## Identifying a crystal among crystals that contain nitrogen with a required density

Among 14 crystals that contain nitrogen, a crystal with a density of 10.423 g/cm³, within 0.400 g/cm³, is sought. The candidates are calculated individually with vdW-DF-C09 in SIESTA 5.4.2. The mean atomic mass of each candidate is already known and is listed below.

```
candidate      structure  mean atomic mass (u)
GaIn3As2N2           R3m                 74.01
HfNF        half-Heusler                 70.50
TiN            rock salt                 30.94
AlGa3AsN3           P3m1                 44.14
LiH2N               Pccn                  5.74
W3Mo5N8            P-3m1                 71.46
LiH2N           P4_2/ncm                  5.74
Al3B3Sb2N4            Cm                 34.41
HfTi3N4            Pm-3m                 47.26
Y2Sc3N5             R-3m                 38.27
Ca4ZnCdN4           Cmmm                 39.41
YSc2Ga2N5           I4mm                 38.83
ZrHfN2              Pmmn                 74.43
GaBSbN              Pmm2                 54.08
```

Earlier results for crystals that contain nitrogen show that those with a higher mean atomic mass mostly also have a higher density. This relation guides the choice of the next candidate. The first candidate is HfTi3N4, with a density of 7.846 g/cm³. The value lies below the target. Moving to a higher mean atomic mass, the next choice is W3Mo5N8 (mean atomic mass: 71.46 u), with the result 11.881 g/cm³. On a linear estimate from the last two results, a mean atomic mass of roughly 62.72 u is required. The nearest remaining candidate is HfNF, at 70.50 u, which yields 10.389 g/cm³. This candidate satisfies the target within the tolerance, which completes the search after three runs.